## Biaxial strain in the (001) plane needed for a target band gap of GaAlN2 (Cm)

Task: set the biaxial strain in the (001) plane so that the band gap of GaAlN2 (Cm) is 3.678 eV, within 0.020 eV. Method: HSE06@PBE. Program: GPAW. The crystal structures were relaxed beforehand with PBE, a different method. Runs are possible only at -1.2, 0, +1.2 and +2.4 %.

First run at 0 %. Result: 4.014 eV. This is too high. The direction is not yet known, so a second run is made at −1.2 %. It gives 4.107 eV.

The last step went the wrong way. The next run is at +1.2 %, on the other side. It gives 3.897 eV. The value moved toward the target but did not reach it. So the run at +2.4 % goes further. It gives 3.683 eV. The target 3.678 eV is met within the tolerance. The search ends here.